Target: a formation energy of 0.70 eV/atom, within 0.10 eV/atom. Candidates: 8 crystals of space group P-6m2 that contain nitrogen. Each is calculated in turn with rVV10 in Quantum ESPRESSO. From earlier calculations, the candidates have the following values of volume per atom.

| candidate | volume per atom (Å³) |
|---|---|
| TaVN2 | 10.07 |
| In2PN | 25.29 |
| BSbN2 | 12.59 |
| Al2B2AsN3 | 16.41 |
| BN | 9.07 |
| MoBrN | 15.58 |
| NbVN2 | 10.09 |
| Ga2PN | 20.74 |

Earlier results for crystals of space group P-6m2 that contain nitrogen show that a larger volume per atom mostly goes with a higher formation energy. This guides the choice.

1. First candidate: TaVN2, with −1.16 eV/atom.
2. This is too low. The next candidate is Ga2PN, whose volume per atom is larger, at 20.74 Å³. It gives 0.38 eV/atom.
3. Below the target. A larger volume per atom is needed, so In2PN comes next, with 25.29 Å³. Its result is 0.67 eV/atom.

This is the one that was looked for, with the target of 0.70 eV/atom met.